Searching crystals of space group Pm that contain nitrogen for a target density

Which of 13 crystals of space group Pm that contain nitrogen reaches a density of 4.7 g/cm³, to within 0.1 g/cm³? Candidates are calculated in turn with r2SCAN in VASP 6.6.1.

The table gives the known mean atomic mass of every candidate.

| candidate | mean atomic mass (u) |
|---|---|
| Al2Ga2PN3 | 33.30 |
| Si4GePbN8 | 36.02 |
| HfGeSn4N8 | 59.86 |
| ScAl3N4 | 22.74 |
| YGaIn2N4 | 55.54 |
| Al4SbPN2 | 36.08 |
| Al3In2B3N8 | 28.44 |
| Y2GaInN4 | 52.30 |
| ZrSi3Ge2N8 | 30.91 |
| TiNb2CN2 | 45.62 |
| Zr2As3S12N | 44.77 |
| Y3GaN4 | 49.06 |
| Ga4PN3 | 43.99 |

The choice is guided by earlier results for crystals of space group Pm that contain nitrogen: in these, a higher mean atomic mass mostly comes with a higher density. The search opens with ZrSi3Ge2N8, at 4.3 g/cm³. The value is too low, which points to a higher mean atomic mass. The next candidate, Si4GePbN8 at 36.02 u, gives 5.1 g/cm³. Joining the last two points by a straight line gives about 33.47 u as the mean atomic mass for the target. Among those left, Al2Ga2PN3 at 33.30 u is nearest, with a result of 4.3 g/cm³. At this point the search is closed without a result. Its guiding rule and the values obtained so far require mean atomic mass between 33.30 u and 36.02 u. The untried candidates all lie outside this window. The nearest computed value was Si4GePbN8's, at 5.1 g/cm³.